Matching a desired static permittivity within a set of crystals that contain iodine

This section shows how to search a set of 8 crystals that contain iodine for a static permittivity of 5.59, within 0.20. The static permittivity of each candidate is calculated in turn with PBEsol in VASP. The table below lists the minimum direct gap of each candidate, as known from earlier calculations.

```
candidate,structure,minimum direct gap (eV)
Ca2PI,P3m1,2.11
Na3LiI4,P-43m,3.79
K5ICl4,R-3m,3.53
LiCuI2,Pmn2_1,1.96
K3IBr2,P-6m2,3.46
K2IBr,P4/mmm,4.01
RbI,rock salt,3.79
CaMgAsI,Pmm2,1.31
```

For crystals that contain iodine, earlier results suggest a simple rule: where the minimum direct gap is larger, the static permittivity is mostly lower. We let this rule guide the search.

We begin with RbI. Its static permittivity comes out as 5.31. Since the value is too low, the next candidate should have a smaller minimum direct gap. We take K5ICl4 (3.53 eV) and find 5.39. Its value matches the target of 5.59 within the tolerance, so this crystal is the one we sought.